Finding the biaxial strain in its plane that gives ZrSe3 (single layer) a target film height

This workflow searches for the biaxial strain in its plane that brings the film height of ZrSe3 (single layer) to 5.934 Å (tolerance 0.010 Å). Each run is a PBEsol calculation in VASP 6.6.1. No intermediate settings are available, as runs are limited to 0, +1.2, +2.4 and +4.8 %.

The first run, at +2.4 %, gives 6.050 Å. The result exceeds the target. To establish the direction, a further run is made at +1.2 %, returning 6.104 Å. A straight line through the last two runs reaches the target at about +5.0 %. The nearest available setting is +4.8 %, which gives 5.941 Å. This meets the target of 5.934 Å within the tolerance, which concludes the search.